Locating a wanted volume per atom among crystals of four elements

The aim is to identify, among 12 crystals of four elements, one with a volume per atom of 10.64 Å³ within 0.90 Å³, and to this end the candidates are calculated one at a time with AM05 in VASP. Each candidate's mean atomic mass is available beforehand and is given in the following table.

| candidate | structure | mean atomic mass (u) |
|---|---|---|
| TaAlGe2O6 | Fm-3m | 44.9 |
| AlNiRuMo | P4mm | 70.7 |
| Sr2HfSnO6 | C2/m | 56.8 |
| CdHgSbCl | P3m1 | 117.6 |
| KCdI2Br | P4/mmm | 97.0 |
| NbAl2CoNi2 | Amm2 | 53.9 |
| TiNbAsC | P4/mmm | 56.9 |
| YScAl2N4 | P4/mmm | 30.5 |
| NbInPb2O6 | Amm2 | 71.8 |
| VCu3Se2S2 | Cmm2 | 58.0 |
| TiIrRuGe | P4mm | 103.4 |
| Mg2HfTiO6 | Fm-3m | 37.1 |

For crystals of four elements, earlier results indicate that a higher mean atomic mass mostly comes with a larger volume per atom. This relation is used to direct the search.

For the first candidate, AlNiRuMo, the result is 13.01 Å³.

Since this is too high, a crystal with a lower mean atomic mass is taken next: VCu3Se2S2, with a mean atomic mass of 58.0 u, which gives 20.16 Å³.

Contrary to what the rule of thumb suggests, the value for VCu3Se2S2 lies further from the target, and the mean atomic mass clearly does not account for everything. The search proceeds nonetheless. Because the value exceeds the target, YScAl2N4 is tried next, since its mean atomic mass of 30.5 u is lower. It returns 10.96 Å³.

With this result, the crystal in question is identified as the one that was sought, after three runs in total.